# Search among crystals that contain chlorine for a specified Fermi velocity

Among 11 crystals that contain chlorine, the one with a Fermi velocity of 7.0 ×10⁵ m/s, within 0.1 ×10⁵ m/s, was sought. The Fermi velocity was calculated for one candidate at a time with PBEsol in SIESTA 5.4.2. The candidates are listed below together with their mean nearest-neighbour distance, as determined in earlier calculations.

```json
[
  {"candidate": "NiAgPCl (R3m)", "mean nearest-neighbour distance (Å)": 2.3210},
  {"candidate": "AuCl (rock salt)", "mean nearest-neighbour distance (Å)": 2.7281},
  {"candidate": "LuScPCl (R3m)", "mean nearest-neighbour distance (Å)": 2.6246},
  {"candidate": "Bi2SbCl (R-3m)", "mean nearest-neighbour distance (Å)": 3.0847},
  {"candidate": "Cd2BiCl (R3m)", "mean nearest-neighbour distance (Å)": 2.8009},
  {"candidate": "BaHfCCl (R3m)", "mean nearest-neighbour distance (Å)": 2.5111},
  {"candidate": "In2SbCl (R-3m)", "mean nearest-neighbour distance (Å)": 3.0237},
  {"candidate": "Ta2Cl (C2/m)", "mean nearest-neighbour distance (Å)": 2.5849},
  {"candidate": "Cr2SbCl (R-3m)", "mean nearest-neighbour distance (Å)": 2.7269},
  {"candidate": "Al2SbCl (R-3m)", "mean nearest-neighbour distance (Å)": 2.8381},
  {"candidate": "Ga2SbCl (R-3m)", "mean nearest-neighbour distance (Å)": 2.8547}
]
```

The selection was guided by earlier results for crystals that contain chlorine, in which a larger mean nearest-neighbour distance is mostly accompanied by a higher Fermi velocity.

For BaHfCCl, the first candidate, the calculation gave 5.3 ×10⁵ m/s.

As the value fell short of the target, Al2SbCl, whose mean nearest-neighbour distance is larger at 2.8381 Å, was calculated next and gave 5.0 ×10⁵ m/s.

Contrary to expectation, the result for Al2SbCl lies further from the target, so the mean nearest-neighbour distance alone is not decisive. Further candidates were then calculated. As the value fell short of the target, Bi2SbCl, whose mean nearest-neighbour distance is larger at 3.0847 Å, was calculated next and gave 7.0 ×10⁵ m/s.

The result matches the target of 7.0 ×10⁵ m/s, and the search among the crystals was ended.